Searching crystals that contain sulfur for a target longitudinal speed of sound

Which of these 16 crystals that contain sulfur comes to a longitudinal speed of sound of 5.166 km/s, within 0.100 km/s? Each is calculated in turn with r2SCAN using VASP.

The candidates and their known mean atomic masses are as follows.

\begin{tabular}{lrr}
\hline
candidate & structure & mean atomic mass (u) \\
\hline
LaS & rock salt & 85.48 \\
BeAg2GeS4 & I-42m & 53.20 \\
Pb2SeS & P4/mmm & 131.36 \\
MgS & P6\_3mc & 28.18 \\
Mg2TeS & R3m & 52.07 \\
CrAgS2 & R3m & 56.00 \\
Cd2SeS & P-4m2 & 83.96 \\
Mg4TeS3 & Cm & 40.12 \\
Ga4Si2SeS & I-4 & 55.76 \\
Ga4SeC2S & I-4 & 51.74 \\
CdSn3S4 & Pm-3m & 74.60 \\
HgS & P6\_3mc & 116.33 \\
PdS & P4\_2/mmc & 69.24 \\
Sc3MnS4 & Pm-3m & 39.76 \\
Cd2SeS & Pmn2\_1 & 83.96 \\
SnS & rock salt & 75.38 \\
\hline
\end{tabular}

Among crystals that contain sulfur, a higher mean atomic mass has mostly gone with a lower longitudinal speed of sound in earlier results, and the search uses this.

The calculation for CdSn3S4, the first candidate, gives 4.466 km/s.

The last value is too low. A lower mean atomic mass points to Ga4Si2SeS, at 55.76 u, which gives 5.352 km/s.

A straight line through the last two results puts the target at a mean atomic mass of about 59.72 u. Of the remaining candidates, CrAgS2 comes nearest, with 56.00 u, and it gives 5.058 km/s.

No crystal meeting the condition was found in three runs. Taken together with the guiding rule, the results narrow the wanted mean atomic mass to the interval between 55.76 u and 56.00 u. The untried candidates all lie outside it, so the search ends. The closest value obtained was 5.058 km/s, for CrAgS2.